# Searching crystals that contain fluorine for a target mean nearest-neighbour distance

We have 9 crystals that contain fluorine and want one whose mean nearest-neighbour distance is 2.582 Å, give or take 0.020 Å. We calculate the mean nearest-neighbour distance for one candidate after another with PBE in CP2K 2026.2.

We start with what we have, the mean atomic mass of every candidate:

```
candidate         structure  mean atomic mass (u)
PbClF          half-Heusler                  87.2
Bi2Cl5F              I4/mmm                  76.8
RbZnF3     cubic perovskite                  41.6
NaScF4                 R-3m                  24.0
NbSF2                P4/mmm                  40.7
Pb2ClOF                Cmme                  97.0
SrHfO2F2                R3m                  56.0
RbNbF3     cubic perovskite                  47.1
KF                rock salt                  29.0
```

Among crystals that contain fluorine, a higher mean atomic mass mostly goes with a larger mean nearest-neighbour distance, judging by earlier results. That guides our choice here.

1. Our first calculation, for NbSF2, gives a mean nearest-neighbour distance of 2.136 Å.
2. Since we're below the target, we try PbClF, with its higher mean atomic mass of 87.2 u. It gives 2.878 Å.
3. Fitting a straight line to the last two results, we land at a mean atomic mass of roughly 68.7 u. Among those left, Bi2Cl5F is closest with 76.8 u, and it gives 2.575 Å.

That matches what we want, so this crystal is our answer.